For 11 crystals of space group P6_3/mmc, the question is which one reaches a density of 4.46 g/cm³ within 0.10 g/cm³. One candidate after another is calculated with PBE, using the unnamed plane-wave code. Known values of the mean atomic mass for all candidates appear in the table below.

| candidate | mean atomic mass (u) |
|---|---|
| Ga3H | 53 |
| AgO3 | 39 |
| CaInH3 | 32 |
| ScC2 | 23 |
| BaH | 69 |
| Ti3SiC2 | 33 |
| LiCl | 21 |
| Ba3Hf | 148 |
| ScC3 | 20 |
| In3As | 105 |
| Sc | 45 |

Guided by earlier results for crystals of space group P6_3/mmc, in which a higher mean atomic mass mostly came with a higher density, the search picks its candidates accordingly.

The search starts with AgO3, whose density is found to be 4.99 g/cm³. Too high a result leads to LiCl, a candidate with a lower mean atomic mass (21 u). The calculation gives 2.02 g/cm³. A linear estimate puts the target at a mean atomic mass of about 36 u. Of the remaining crystals, Ti3SiC2 is nearest, at 33 u, and it yields 4.49 g/cm³. In total three runs were needed to find the crystal that was looked for.